A target ionisation energy among films that contain cadmium

Which of 10 films that contain cadmium has an ionisation energy of 6.19 eV, within 0.10 eV, is settled here by calculating the candidates one after another with r2SCAN in the unnamed plane-wave code.

The table below lists the band gap of each candidate, taken from earlier calculations.

```
candidate          crystal structure                     film  band gap (eV)
Cd4HgTe4Se(100)                 Imm2                    4.5 Å          2.141
Zn2Cd2HgS5(11-20)                R3m                    4.0 Å          2.457
NaCdSb(010)                     Pnma                   11.8 Å          0.599
Cd2TeSe(11-20)                  P3m1                    9.1 Å          1.927
BaCd2As2(10-11)                P-3m1                   10.4 Å          0.663
BeCdHgSe3(11-20)                P3m1                    6.1 Å          1.802
CsCd4P3(11-20)                  R-3m                    4.3 Å          1.381
Cd3Cl2F4(111)                      –  10 Å, Cl at the surface          3.556
Cd2SeS(110)                   P4/mmm                   11.0 Å          0.544
V2Cd2O7(110)                    C2/m                    5.5 Å          3.057
```

Among films that contain cadmium, a larger band gap has mostly gone with a higher ionisation energy in earlier results, and the choice of candidates follows this.

A first calculation for NaCdSb(010) yields 4.07 eV. Too low a result points to a larger band gap, and Cd2TeSe(11-20), at 1.927 eV, is calculated next, yielding 5.85 eV. A straight line through the last two results puts the target at a band gap of about 2.181 eV. Of the candidates left, Cd4HgTe4Se(100) comes nearest at 2.141 eV, and it gives 5.62 eV. Contrary to expectation, the value for Cd4HgTe4Se(100) moves away from the target. Clearly band gap is not the only factor, and the search continues. Next comes Zn2Cd2HgS5(11-20), chosen for its larger band gap of 2.457 eV because the last result was too low, and it yields 6.17 eV. The tolerance is satisfied, which identifies this crystal as the one the search was looking for.